The runs below seek the strain along [1-100] under uniaxial stress at which GeSn2Te3 (P-3m1) has a mean nearest-neighbour distance of 3.030 Å, within 0.002 Å. All of them were carried out with LDA in VASP 6.6.1. The settings available for runs are -1.2, 0, +1.2 and +2.4 %, and each run uses exactly one of them.

At -1.2 %, the starting point, the calculation yields 3.027 Å. The value so far was too low, and since stretching a crystal usually moves its atoms apart, the search moved to 0 %, which gave 3.035 Å. No available setting gives a result within the tolerance of the target. The two neighbouring settings -1.2 % and 0 % bracket 3.030 Å, and the closer of them, -1.2 %, gives 3.027 Å. A straight line between their results would reach the target at about -0.8 %.